The task is to find, among 11 crystals that contain gallium, one with a volume per atom of 27.41 Å³ to within 0.70 Å³. Candidates are calculated one by one with MACE-MPA-0 in MACE.

The known mean atomic masses of the candidates are as follows.

```
candidate    structure  mean atomic mass (u)
Y4GaAgHg2         R-3m                   117
Ti4AlGa3          Pmmm                    53
AlGa2Sb3            Cm                    89
GaTlSe2         I4/mcm                   108
Mn3Ga2Co3         R-3m                    60
Ga4C             Pm-3m                    58
Sc2GaInN4           Pm                    41
LuAlGa2O6           Cm                    44
ScHfAlGa          Imma                    80
ScAlGaBiO6          R3                    45
Ga2In2Te3Se       Pmm2                   104
```

Within crystals that contain gallium, earlier work shows that a larger volume per atom is mostly found together with a higher mean atomic mass, and candidates are chosen accordingly. The first candidate is LuAlGa2O6, with a volume per atom of 11.74 Å³. With the result below the target, GaTlSe2 follows, having a mean atomic mass of 108 u, which is higher. Its result is 28.00 Å³. With 28.00 Å³, GaTlSe2 satisfies the target of 27.41 Å³, after two runs.